## Determination of the pressure that yields a prescribed volume per atom in Si8Ge3C5 (Pm)

At which pressure does the volume per atom of Si8Ge3C5 (Pm) come to 13.470 Å³, within 0.090 Å³? This is determined below with SevenNet-l3i5 in SevenNet. The settings considered here are restricted to 0, 5, 10 and 20 GPa.

The search is begun at 0 GPa, where 13.945 Å³ is found. It is known that pressure lowers the volume per atom. With the current value too high, the calculation was therefore repeated at 10 GPa, which yielded 12.973 Å³. A straight line through the last two runs reaches the target at about 4.9 GPa. The nearest available setting, 5 GPa, gives 13.420 Å³. With this value, the target of 13.470 Å³ is met within the tolerance, so the search was ended after three runs.